**Selecting from crystals of space group P4/mmm by Young's modulus**

The aim is to find, among 9 crystals of space group P4/mmm, a crystal whose Young's modulus is within 7 GPa of 81 GPa. Each candidate is calculated in turn with SevenNet-l3i5 in SevenNet.

Earlier calculations give the following values of volume per atom for the candidates.

```
candidate,volume per atom (Å³)
Ba2ZrRuO6,14.37
TiPbTeO2,19.09
In2Pd,22.24
Ta2MnFe,14.05
NaLaRu2O6,12.43
YHF2,20.55
Co2NiRuSi8,13.46
YScN2,13.32
Sr2ZrTiO6,13.60
```

Among crystals of space group P4/mmm, a larger volume per atom has mostly gone with a lower Young's modulus in earlier results. The choice is guided by this.

First, In2Pd is calculated, giving 26 GPa. A smaller volume per atom should raise the result, so YHF2 (20.55 Å³) is calculated next, giving 64 GPa. A linear estimate from the last two results places the target at a volume per atom of about 19.79 Å³. The closest remaining candidate is TiPbTeO2, at 19.09 Å³, which gives 83 GPa. It is thus the crystal sought, identified after three runs.